TaNb2VO10 (Pm): the pressure that gives a change in volume per atom of −7.460 % within 0.400 % is sought. Each run uses r2SCAN in VASP. The available settings are 1.5, 3, 4.5 and 6 GPa, and no others can be run.

Starting at 6 GPa: −8.927 %.
Run one sat at the edge of the available settings and came out too low. With one side left to search, 4.5 GPa is next. Result: −7.328 %.
This is within tolerance of the target, so the search ends.